To find which of 11 nitrogen-doped crystals reaches a gap between filled and empty levels of 0.31 eV within 0.03 eV, the candidates are calculated one after another with VASP at the PBEsol level.

Previous calculations have established the change in volume per atom for each candidate, and the table that follows gathers these results.

```
candidate,crystal structure,defect,change in volume (%)
In4AsP3,P-43m,"N-doped, cell of 32 atoms",-3.668
Si7Ge,Pm,"N-doped, cell of 32 atoms",-4.613
CdS,zinc blende,"N-doped, cell of 32 atoms",-2.922
LaTa3O9,C2/m,"N-doped, cell of 26 atoms",0.806
ZrTiO4,C2/m,"N-doped, cell of 36 atoms",0.307
InCuO2,R-3m,"N-doped, cell of 28 atoms",0.232
ZnS,wurtzite,"N-doped, cell of 36 atoms",-2.820
SiC3,R3m,"N-doped, −0.75% biaxial strain in the (0001) plane, cell of 28 atoms",-0.541
La2O3,P6/mmm,"N-doped, +2% biaxial strain in the (0001) plane, cell of 30 atoms",0.422
LiGaO2,R-3m,"N-doped, cell of 28 atoms",0.852
SiGeO4,Cmmm,"N-doped, cell of 24 atoms",0.793
```

The choice of candidates was guided by earlier results for nitrogen-doped crystals, in which a larger change in volume per atom is mostly accompanied by a larger gap between filled and empty levels.

The search starts with N-doped Si7Ge, for which the calculation gives 0.00 eV. Too low a result leads next to N-doped CdS, whose change in volume per atom of −2.922 % is larger, and the calculation gives 0.00 eV. Since the target is undershot, the next candidate is N-doped SiC3, whose change in volume per atom is larger at −0.541 %, and it returns 0.00 eV. The value lies below the target, which points to a candidate whose change in volume per atom is larger. For N-doped LiGaO2, with 0.852 %, the result is 0.38 eV. A straight line through the last two results puts the target at a change in volume per atom of about 0.595 %. Of the remaining candidates, N-doped La2O3 comes nearest with 0.422 %, and it gives 0.32 eV. This value matches the target of 0.31 eV within the tolerance, so this crystal is the one sought.